Among 12 films with (11-20) faces that contain phosphorus, one with an ionisation energy of 5.85 eV within 0.04 eV is the goal. We compute the ionisation energy candidate by candidate with PBE in Quantum ESPRESSO.

The following table reports the band gap of each candidate as known from earlier calculations.

| candidate | crystal structure | film | band gap (eV) |
|---|---|---|---|
| Al4GaP5(11-20) | R3m | 3.9 Å | 2.198 |
| Al5AsP4(11-20) | R3m | 7.9 Å | 1.331 |
| BeGeAsP(11-20) | R3m | 7.6 Å | 0.354 |
| Al3GaPN3(11-20) | P3m1 | 6.6 Å | 1.493 |
| Al2In3As2P3(11-20) | R3m | 4.1 Å | 1.906 |
| Ga4As3P(11-20) | R3m | 10.1 Å | 0.884 |
| In3Sb2P(11-20) | P3m1 | 9.1 Å | 0.785 |
| GaAlP2(11-20) | P3m1 | 3.9 Å | 2.101 |
| Ga3AsPN(11-20) | P3m1 | 3.7 Å | 2.198 |
| K4BeAsP(11-20) | R3m | 14.2 Å | 0.420 |
| Al2PN(11-20) | P3m1 | 3.5 Å | 2.618 |
| B2PN(11-20) | R3m | 7.3 Å | 0.234 |

For films with (11-20) faces that contain phosphorus, earlier results link a larger band gap to a higher ionisation energy in most cases, and the search relies on this link. A calculation for Al5AsP4(11-20), the first candidate, yields 5.66 eV. The value lies below the target, and Al3GaPN3(11-20), with a larger band gap of 1.493 eV, comes next. The calculation yields 4.96 eV. The calculation for Al3GaPN3(11-20) departs from the target instead of approaching it. Other factors besides the band gap clearly play a part, and the search proceeds. Since the value is too low, the search moves to Al4GaP5(11-20), whose band gap is larger at 2.198 eV. Its result is 5.95 eV. The last two results, joined by a straight line, reach the target at a band gap of about 2.127 eV. Next comes GaAlP2(11-20), the closest left at 2.101 eV, which gives 5.87 eV. The search therefore ends with this crystal, after four runs.